## Search over pressure for the volume per atom of VMnO3 (R-3)

Goal: find the pressure at which the volume per atom of VMnO3 (R-3) reaches 9.971 Å³, within 0.020 Å³. Calculations with PBE in VASP. Runs are possible only at 0, 1.5, 3 and 6 GPa.

At 0 GPa the result is 10.349 Å³. As pressure lowers the volume per atom, a value that is too high calls for a step toward 1.5 GPa. That run gives 10.245 Å³. A straight line through the last two runs reaches the target near 5.5 GPa. Nearest available setting 6 GPa gives 9.960 Å³. Close enough to the target of 9.971 Å³. Search finished.

Below is each run from this entry, listed in the order it was made.

```
pressure (GPa)  volume per atom (Å³)
0                             10.349
1.5                           10.245
6                              9.960
```